### Finding the biaxial strain in the (001) plane that gives Ti3PdSi4 (Pm) a set volume per atom

Task: find the biaxial strain in the (001) plane at which the volume per atom of Ti3PdSi4 (Pm) reaches 14.431 Å³ within 0.010 Å³, using PBEsol calculations in VASP. The available settings are -2, -1, 0, +1 and +2 %, and no others.

First, at 0 %, the result is 14.524 Å³.

Value too high. Since stretching a crystal usually gives it more volume, next: -2 %, giving 14.393 Å³.

A linear estimate puts the target at about -1.4 %, so -1 % is next and gives 14.453 Å³.

The search ends without a match. The results for -2 % and -1 % enclose 14.431 Å³, yet both miss the tolerance, -1 % being closer with 14.453 Å³. A straight line gives about -1.4 %.

Each run described so far appears below, first to last.

| strain (%) | volume per atom (Å³) |
|---|---|
| 0 | 14.524 |
| -2 | 14.393 |
| -1 | 14.453 |